The aim is a minimum direct gap of 1.06 eV for WSeS (P-3m1), within 0.02 eV, by changing the biaxial strain in the (0001) plane. Each setting was calculated with PBE+D3(BJ), using VASP. Since the calculations can only be done at -2, -1, 0, +1 and +2 %, the question really comes down to which of these settings gets closest.

Starting at 0 %, the value is 1.19 eV. That is too high, and one run alone does not tell which way to go, so the second run is at +1 %. It gives 1.05 eV. That is within the tolerance, so the search stops here.